At which share of Zn replaced by Cd does Zn5Te2Se2S (Cm) attain a lattice parameter c of 10.1496 Å, within a tolerance of 0.0400 Å? Calculations with PET-OMat-S in UPET 0.3.1 are used to answer this. Runs can be carried out at 0, 20, 60, 80 and 100 % only.

Starting at 20 %, the value obtained is 10.3226 Å.

The result lies above the target. To establish which way the value moves, a further run is made at 0 %. It yields 10.1550 Å. At 0 %, the value of 10.1550 Å is sufficiently close to 10.1496 Å. In total, two runs were needed.